We want to find the biaxial strain in the (110) plane at which RbLaTa2O7 (P4/mmm) has a band gap of 2.730 eV, within 0.005 eV. The runs are done with r2SCAN, using VASP. It is worth stating the constraint explicitly: the only settings available for runs are 0, +1, +2 and +3 %.

The first calculation is done at 0 %. It gives 2.794 eV.

With the first run at one end of the range and its value too high, there is only one direction left to search. +2 % comes next and yields 2.731 eV.

That lies within the tolerance of the target, so the search ends here.